We look among 12 crystals that contain nitrogen for one with an elastic constant C44 of 178.4 GPa, within 6.0 GPa. The elastic constant C44 is calculated with MACE-MPA-0 in MACE 0.3.16, one candidate after another.

We begin from the formation energy of the candidates, taken from earlier calculations and given in the table that follows.

| candidate | structure | formation energy (eV/atom) |
|---|---|---|
| Hf2V3N5 | R-3m | -1.335 |
| NbCrMo2N4 | P-3m1 | -0.563 |
| TaW2MoN4 | P-3m1 | -0.434 |
| TiSi5N8 | I-4 | -1.022 |
| Zn2Ni3Pd3N2 | P4mm | -0.016 |
| Ti3NbCN3 | R3m | -1.422 |
| Ti3Mo2N5 | I4/mmm | -1.168 |
| PaN | rock salt | -1.716 |
| Sc7ZrN8 | Fm-3m | -1.969 |
| Ga2In2Sb3N | R3m | 0.053 |
| Hf2TiCN2 | I4mm | -1.564 |
| Ga5AsP3N | R3m | -0.294 |

Among crystals that contain nitrogen, a higher formation energy mostly goes with a lower elastic constant C44, as earlier results show. This tells us which candidates to try first.

For Ga5AsP3N, the first candidate, the calculation yields 34.4 GPa. To raise the value, the next candidate is PaN, with a lower formation energy, namely -1.716 eV/atom. Its result is 64.3 GPa. This is too low, so the next candidate should have a lower formation energy. We take Sc7ZrN8, with a formation energy of -1.969 eV/atom, and obtain 179.4 GPa. Since the result falls within the tolerance, the search ends with this crystal.